The question was which of 9 films with (10-10) faces that contain chlorine had an ionisation energy of 6.20 eV, within 0.07 eV. We calculated the ionisation energy one candidate at a time, with PBEsol in GPAW.

The band gap of every candidate was already known from earlier calculations. Here they are.

```
candidate           crystal structure                     film  band gap (eV)
Cs5RbCl6(10-10)                 P-3m1                    8.4 Å          3.512
LiAgCl2(10-10)                   R-3m                    6.5 Å          1.262
BaCl2(10-10)                        –  14 Å, Cl at the surface          4.595
Zn6As3BrCl2(10-10)               P31m                   12.3 Å          0.620
Ba3Cl5F(10-10)                      –   14 Å, F at the surface          4.789
KTlCl2(10-10)                   P-3m1                   11.2 Å          3.573
Rb2LiRhCl6(10-10)               P-3m1                    6.0 Å          1.670
CuCl(10-10)                  wurtzite                    6.4 Å          1.339
CsICl2(10-10)                    R-3m                    7.2 Å          2.136
```

For films with (10-10) faces that contain chlorine, earlier data linked band gap and ionisation energy. A larger band gap mostly came with a higher ionisation energy. That guided which candidate we tried.

Rb2LiRhCl6(10-10) was calculated first. The ionisation energy was 5.16 eV.

The value fell short, so we moved to a larger band gap. BaCl2(10-10), at 4.595 eV, gave 6.86 eV.

The linear estimate gave a band gap of about 3.459 eV. Cs5RbCl6(10-10), at 3.512 eV, was the nearest candidate left. Its result was 5.38 eV.

A linear estimate placed the target at a band gap of about 4.112 eV. Among the remaining crystals, KTlCl2(10-10) was closest at 3.573 eV. It came out at 6.06 eV.

The search ended without a match. The results so far and the search rule put the wanted band gap between 3.573 eV and 4.595 eV. No untried candidate lay in that range. The closest result was that of KTlCl2(10-10), at 6.06 eV.